This entry records the search for a crystal, among 10 crystals of three elements, with a minimum direct gap of 1.955 eV, within 0.200 eV. The minimum direct gap is calculated with PBE0@PBE in GPAW, one candidate at a time. All structures used here were previously relaxed with PBEsol. The values of the mean atomic mass, known beforehand for all candidates, are given in the table below.

| candidate | structure | mean atomic mass (u) |
|---|---|---|
| TaBO4 | I4_1/amd | 42.63 |
| Zn2CdO3 | P6_3mc | 48.53 |
| MgZn2O3 | Cmc2_1 | 33.84 |
| Ga2AsP | Cm | 61.34 |
| MgZnO2 | Pmc2_1 | 30.42 |
| Ga2InP3 | I-4m2 | 57.86 |
| WMoO6 | Cmm2 | 46.97 |
| LiNO3 | R-3c | 13.79 |
| LiBeSb | P4/nmm | 45.90 |
| BaZrO3 | cubic perovskite | 55.31 |

Among crystals of three elements, earlier results indicate that a higher mean atomic mass mostly goes with a smaller minimum direct gap. The choice of candidates follows this trend.

WMoO6 is taken as the starting candidate, and its minimum direct gap is found to be 3.326 eV. Too high, so Ga2InP3 is tried next, with a higher mean atomic mass of 57.86 u. Its result is 2.631 eV. That is too high, so the next candidate has a higher mean atomic mass: Ga2AsP, at 61.34 u. It gives 2.128 eV. This crystal therefore meets the target of 1.955 eV within the tolerance and is the one sought.